## Protocol: the biaxial strain in the (0001) plane needed for a target band gap of Mg2HfGeO6 (R3)

Aim: the biaxial strain in the (0001) plane that brings the band gap of Mg2HfGeO6 (R3) to 3.38 eV, within 0.02 eV. Method: PBE in GPAW. The set of settings I can compute is fixed to 0, +0.75, +1.5 and +2.25 %, and no other setting can be checked.

At +0.75 %, the first calculation yields 3.67 eV.

The value is above the target, and one run does not show the direction. A second run at +2.25 % gives 3.37 eV.

This is within the tolerance, so I stop here.

Interpolated between the runs, the value of exactly 3.38 eV lies at about +2.200 %.